The pressure is sought at which Hf5SiN8 (R-3m) has a mean nearest-neighbour distance of 1.994 Å, with a tolerance of 0.002 Å. Calculations with MACE-MPA-0 in MACE 0.3.16 decide the question. Runs can be performed at 0, 5, 10 and 15 GPa, and at no other setting.

The first run, at 0 GPa, gives 2.035 Å. The setting 10 GPa is chosen next, since the value so far is too high and pressure usually brings the atoms closer together. The calculation at 10 GPa gives 2.006 Å. A straight line through the two most recent runs puts the target at roughly 14.1 GPa. The next run uses 15 GPa, the closest possible setting, and yields 1.993 Å. The tolerance is met, and no further runs are needed. The search took three runs.